The question is which of 10 crystals of space group R-3m has a minimum direct gap of 1.5 eV, within 0.3 eV. We calculate the minimum direct gap one candidate at a time, with GLLB-SC in GPAW 26.7.0. Before these calculations, the structures had been relaxed with a different method, PBEsol.

We already know the mean atomic mass of all candidates, as follows.

| candidate | mean atomic mass (u) |
|---|---|
| GeC | 42.3 |
| Cu2O | 47.7 |
| ZnGeN2 | 41.5 |
| Cu2Se | 68.7 |
| Rb2Sn2O3 | 65.2 |
| NaScO2 | 25.0 |
| KScO2 | 29.0 |
| Pb2SeS | 131.4 |
| Cu2S | 53.1 |
| BaCdF4 | 54.3 |

Earlier results for crystals of space group R-3m show that those with a higher mean atomic mass mostly have a smaller minimum direct gap, and this guides the choice. The search begins with NaScO2, whose minimum direct gap turns out to be 7.9 eV. Since the value is too high, we pick a candidate with a higher mean atomic mass. That is Cu2Se, at 68.7 u, which yields 2.4 eV. We are above the target, so we move to a higher mean atomic mass and take Pb2SeS (131.4 u). The result is 0.8 eV. The search closes here without finding the crystal. From what we have computed, and from the rule that steered us, its mean atomic mass ought to lie between 68.7 u and 131.4 u. There is, however, no remaining candidate in that range. Of everything tried, Pb2SeS came closest, with 0.8 eV.